The aim is to find which of 10 crystals of four elements has a mean nearest-neighbour distance of 1.962 Å, within 0.030 Å. The mean nearest-neighbour distance is calculated for one candidate at a time with PBEsol in VASP 6.6.1. The table lists the mean atomic mass of the candidates, which is already available.

```
candidate,structure,mean atomic mass (u)
Al2Mo4CN,P-3m1,57.97
Sr4Hf3NbO12,P-1,58.54
Sc2MnFeO6,R-3,29.67
LaPdRuSn2,I-4m2,116.76
Zr6AlCoSb,P-62m,83.89
Ba2NbSbO6,Amm2,58.53
KLiMoO4,Cm,29.43
Mg2InCuSe4,Cm,67.86
Co3Pd3PtW,P-4m2,109.37
Co2Ni6Si3Ge,P3m1,52.24
```

Among crystals of four elements, a higher mean atomic mass has mostly gone together with a larger mean nearest-neighbour distance in earlier results, and the choice was made accordingly. Mg2InCuSe4 is calculated first. Its mean nearest-neighbour distance is 2.487 Å. The result is too high, so a crystal with a lower mean atomic mass is chosen next: KLiMoO4, with 29.43 u. It gives 1.904 Å. A straight line through the last two results puts the target at a mean atomic mass of about 33.25 u. Of the crystals left, Sc2MnFeO6 comes nearest, at 29.67 u, and gives 1.955 Å. This is the crystal being searched for, and the search ends after three runs.